### Strain along [11-20] under uniaxial stress that gives TaS2 (R-3m) the wanted density

For TaS2 (R-3m), the density depends on the strain along [11-20] under uniaxial stress. This search finds the strain along [11-20] under uniaxial stress that gives a density of 6.93 g/cm³, within 0.01 g/cm³. The calculations are done with r2SCAN+D3(BJ) in GPAW 26.7.0. Only the settings -3, -2, -1 and 0 % are available for runs.

The search starts at 0 %. The result is 6.89 g/cm³. The current value is too low. It is known that stretching a crystal usually lowers its density. The search therefore moves to −1 %, which gives 6.93 g/cm³. The target of 6.93 g/cm³ is reached within the tolerance. The search stops after two runs.